Which biaxial strain in the (001) plane gives SiO2 (C2) a mean nearest-neighbour distance of 1.5888 Å? A deviation of up to 0.0005 Å is accepted. The mean nearest-neighbour distance is calculated with Vashishta in LAMMPS 22 Jul 2025. Only -2.4, -1.6, -0.8 and 0 % are open to calculation.

A first calculation at 0 % gives 1.5925 Å. The value so far is too high. Since stretching a crystal usually moves its atoms apart, the next setting is -1.6 %. It gives 1.5854 Å. The linear estimate from the last two runs is about -0.83 %. We take -0.8 %, the nearest available, and obtain 1.5890 Å. That is within the tolerance, so no further run is needed. Total: three runs.